**Setting the density of Bi6TeSe5 (P3m1) through the biaxial strain in the (0001) plane**

This workflow searches for the biaxial strain in the (0001) plane that brings the density of Bi6TeSe5 (P3m1) to 8.307 g/cm³ (tolerance 0.010 g/cm³). Each run is a PBE+D3(BJ) calculation in VASP. The permitted settings are fixed at -1, 0, +1 and +2 %, and no other values can be requested.

A first calculation at +2 % returns 8.109 g/cm³. Because stretching a crystal usually lowers its density and the current value is too low, the workflow selects +1 % as the next setting. It returns 8.171 g/cm³. Drawing a straight line through the two most recent points suggests about −1.2 %. The closest setting that can be used is −1 %, yielding 8.307 g/cm³. This lies within the tolerance, so the search ends.